Finding a match in maximum gap near the Fermi level among point defects in crystals that contain silicon

The question is which of 13 point defects in crystals that contain silicon has a maximum gap near the Fermi level of 0.34 eV, within 0.08 eV. I calculated the maximum gap near the Fermi level with r2SCAN in VASP 6.6.1, one candidate at a time.

These are the distance to the site's neighbours values from earlier calculations, one per candidate:

```
candidate	crystal structure	defect	mean distance to neighbours (Å)
ScNbSi2O8	I-4m2	Ge-doped, cell of 36 atoms	1.727
Si3Ge2SnN8	Pm	Cr-doped, cell of 28 atoms	1.850
HfSiO4	I4_1/amd	Pb-doped, cell of 36 atoms	2.251
Si	diamond	6.25% Al	2.413
SiC	P6_3mc	Bi-doped, cell of 32 atoms	2.167
Si3Sn3N8	P-6	S-doped, cell of 28 atoms	2.162
Si3As4	P-43m	P-doped, cell of 28 atoms	2.288
SiGe5N8	I-4	6.25% O	1.975
Si5Ge9	R3m	Sb-doped, cell of 42 atoms	2.622
Si5Ge	Cm	As-doped, cell of 36 atoms	2.441
ZnCu2SiSe4	I-4	Au-doped, cell of 32 atoms	2.553
Si3Sn	P2/m	4.17% P	2.475
Si7Ge	P-43m	Sb-doped, cell of 32 atoms	2.572
```

What helps here is that, in earlier results for point defects in crystals that contain silicon, a larger distance to the site's neighbours has mostly come with a smaller maximum gap near the Fermi level. So the distance to the site's neighbours can guide which one to check. Starting with S-doped Si3Sn3N8, the calculated maximum gap near the Fermi level is 1.37 eV. That's too high, so next is a crystal with a larger distance to the site's neighbours: Si3Sn with 4.17% P, at 2.475 Å. It gives 0.29 eV. This crystal fits 0.34 eV, which means the search is over after two runs.